**Search over biaxial strain in the (11-20) plane for a target band gap of AlN (wurtzite)**

I wanted to find the biaxial strain in the (11-20) plane at which AlN (wurtzite) had a band gap of 6.72 eV, to within 0.01 eV, and ran GLLB-SC calculations in GPAW 26.7.0 to find it. The crystal structures had been relaxed with r2SCAN before these calculations. The calculations could only be run at -2.4, -1.6, -0.8 and 0 %.

The first run, at 0 %, gave 6.54 eV. The result from the first run, made at an end setting, was too low. Because no setting existed past that end, the search could only continue in one direction, and −1.6 % gave 6.68 eV. A straight line through the last two runs reached the target at about −2.06 %. The nearest available setting was −2.4 %, which gave 6.72 eV. That matched the target of 6.72 eV within the tolerance, so I stopped.